**Y2Ti2O7 (Fd-3m): band gap against biaxial strain in the (111) plane**

Exercise: at which biaxial strain in the (111) plane does the band gap of Y2Ti2O7 (Fd-3m) reach 3.306 eV, within 0.005 eV? We answer this with r2SCAN calculations in the unnamed plane-wave code. Consider only -1.6, -0.8, 0, +0.8 and +1.6 %, since runs at any other setting are not possible here.

A first calculation at 0 % gives 3.284 eV.

The first value lies below the target. A second run at +0.8 % is needed to find the direction, and it yields 3.255 eV.

The line through the two most recent results meets the target at roughly -0.61 %. Rounded to an available setting, this is -0.8 %, giving 3.307 eV.

This lies within the tolerance, and the search ends.